Searching vanadium-doped crystals that contain oxygen for a chosen change in volume per atom

We looked among 13 vanadium-doped crystals that contain oxygen for one whose change in volume per atom came to -2.96 %, within 0.10 %, calculating one candidate after another with SevenNet-0 in SevenNet 0.13.0. Below are the candidates together with their distance to the site's neighbours, as found in earlier calculations.

| candidate | crystal structure | defect | mean distance to neighbours (Å) |
|---|---|---|---|
| LiTaO3 | R3c | V-doped, cell of 70 atoms | 1.940 |
| BaSr2Ti3O9 | P-3m1 | V-doped, cell of 30 atoms | 1.969 |
| BaSrZrTiO6 | P4_2/m | V-doped, cell of 40 atoms | 2.004 |
| KAlGeO4 | P31c | V-doped, cell of 42 atoms | 1.804 |
| SrMoO4 | I4_1/a | V-doped, cell of 24 atoms | 1.752 |
| TiO2 | Pnnm | V-doped, −1.2% biaxial strain in the (100) plane, cell of 24 atoms | 1.956 |
| Ba4Ti2PtO10 | Cmce | V-doped, cell of 34 atoms | 1.903 |
| SrHfTiPbO6 | I-4 | V-doped, cell of 40 atoms | 1.979 |
| Zr3GeO8 | I-42m | V-doped, cell of 24 atoms | 2.161 |
| Ba2SrSn3O9 | P4/mmm | V-doped, cell of 30 atoms | 1.987 |
| Ba2ZrSnO6 | P4/mmm | V-doped, cell of 40 atoms | 2.010 |
| Zr2HfTiO8 | I-4 | V-doped, cell of 48 atoms | 1.845 |
| HfTiPb2O6 | Pmm2 | V-doped, cell of 40 atoms | 1.969 |

Among vanadium-doped crystals that contain oxygen, a larger distance to the site's neighbours had mostly gone together with a smaller change in volume per atom in earlier results. The search made use of this.

1. The calculation for V-doped HfTiPb2O6, the first candidate, gave -0.20 %.
2. Since the value was above the target, V-doped Zr3GeO8 was tried next, with a larger distance to the site's neighbours of 2.161 Å. The result was -2.95 %.

With that result, the search had found its crystal after two runs.